# The volume per atom of Ga4Tl4Se5S3 (P3m1) as a function of biaxial strain in the (0001) plane, with a search for a target value

Here I determine, with PET-MAD-S 1.6+D3(BJ) calculations in UPET, the biaxial strain in the (0001) plane at which Ga4Tl4Se5S3 (P3m1) has a volume per atom of 26.7 Å³ within 0.1 Å³. I could only run the calculations at -2, -1, 0, +1 and +2 %.

The run at 0 % comes first and gives 26.3 Å³. Because stretching a crystal usually gives it more volume and the current value is too low, the next setting to try is +2 %. It gives 27.1 Å³.

The last two runs, joined by a straight line, point to about +1.0 %. I take +1 % as the nearest setting and obtain 26.7 Å³. That is close enough to the target of 26.7 Å³, and the search ends here.